The task is to find the pressure at which Au (fcc) has a shear modulus of 35.84 GPa, within 0.60 GPa, using PBEsol in Quantum ESPRESSO. Calculations are available only at the following settings: 0, 3, 6 and 12 GPa.

Starting at 0 GPa, the value comes out as 24.67 GPa. A value that is too low at an extreme setting leaves one direction open. The search moves to 3 GPa, which gives 27.64 GPa. By a linear estimate, the target lies at about 11.3 GPa. The next run uses the nearest available setting, 12 GPa, and gives 36.15 GPa. The result meets the target of 35.84 GPa within the tolerance, so no further run is needed. The search took three runs.